Searching crystals of two elements for a wanted density

Among 11 crystals of two elements, we looked for one with a density of 9.9 g/cm³, within 0.3 g/cm³. The density was calculated with PBE in the unnamed plane-wave code, candidate by candidate. The table below lists the known mean atomic mass of each candidate.

\begin{tabular}{lrr}
\hline
candidate & structure & mean atomic mass (u) \\
\hline
BC5 & I-4m2 & 11.81 \\
Mg2B3 & Pm-3m & 16.21 \\
Ge5P & I4/mmm & 65.69 \\
GaSb3 & Pm-3n & 108.75 \\
Si2O & Pmmm & 24.06 \\
RbPt3 & P6\_3/mmc & 167.68 \\
As3O2 & Cmmm & 51.35 \\
InSb & Pmm2 & 118.29 \\
Zr2Ge & cubic Laves & 85.03 \\
Co2Re & cubic Laves & 101.36 \\
Se3S2 & P6/mmm & 60.21 \\
\hline
\end{tabular}

Earlier results for crystals of two elements showed a pattern. Those with a higher mean atomic mass mostly had a higher density. This guided the choice.

We started with Se3S2. It gave 4.7 g/cm³. That was too low. So a crystal with a higher mean atomic mass came next: InSb, with 118.29 u. It gave 6.6 g/cm³. Too low. The next candidate needed a higher mean atomic mass. RbPt3 had 167.68 u and gave 10.0 g/cm³. That result lay within the tolerance. This was the crystal looked for, found after three runs.